We sought the share of Ga replaced by In at which GaAlP2 (P3m1) had a density of 3.228 g/cm³, within 0.030 g/cm³, and answered the question with GFN1-xTB in tblite. Calculations could be performed at 0, 33.3, 66.7 and 100 %, and at these settings alone.

Starting at 0 %, the calculation gave 3.004 g/cm³. A value that was too low came from the first run, which had used the outermost setting. This left settings on a single side, and the run with 66.7 % that came next gave 3.399 g/cm³.

A straight line through the two most recent runs met the target at roughly 38 %. Since 33.3 % was the nearest available setting, it was taken next. It gave 3.219 g/cm³. This result met the target of 3.228 g/cm³ within the tolerance, which ended the search after three runs.